Which of the 10 crystals that contain yttrium has an elastic constant C11 of 194 GPa? A result within 8 GPa is accepted, and the elastic constant C11 is obtained for each candidate separately from PET-OMAD-S calculations in UPET 0.3.1. Earlier calculations provide the volume per atom for every candidate, as given in the following table.

```
candidate,volume per atom (Å³)
YCuO2 (P6_3/mmc),15.05
Y3GaN4 (P-43m),16.12
Y3InN4 (I4/mmm),13.94
YIn3 (Cu3Au type),23.75
Y2Sc2AlN5 (R3m),11.80
YPd2Si2 (I4/mmm),16.63
YPd2Sn (Heusler),18.71
YAl2GaN4 (I4/mmm),10.48
YGaSn (P-62m),22.70
Y3TlC (Pm-3m),22.96
```

The selection is guided by earlier results for crystals that contain yttrium, in which a larger volume per atom mostly accompanies a lower elastic constant C11.

Y3InN4 is calculated first. The result is 300 GPa.

As the result is too high, YPd2Sn is taken next, its volume per atom of 18.71 Å³ being larger. The calculation gives 143 GPa.

If the last two results are joined by a straight line, the target corresponds to a volume per atom of roughly 17.16 Å³. Among those not yet calculated, YPd2Si2 (16.63 Å³) is nearest, and the result is 191 GPa.

This crystal is therefore the one sought, and the search is ended.